At which biaxial strain in the (010) plane does the band gap of Al2GaInO6 (Cm) reach 2.5 eV, within 0.1 eV? Calculations with PBEsol in VASP are used to find out. For this, the options are 0, +1.5, +3 and +4.5 %, with nothing outside that list.

The first run, at 0 %, gives 2.7 eV. Run one used an extreme setting, and its value was too high. That leaves settings on one side only, and +1.5 % comes next, giving 2.5 eV. Close enough to 2.5 eV, so no further runs are needed.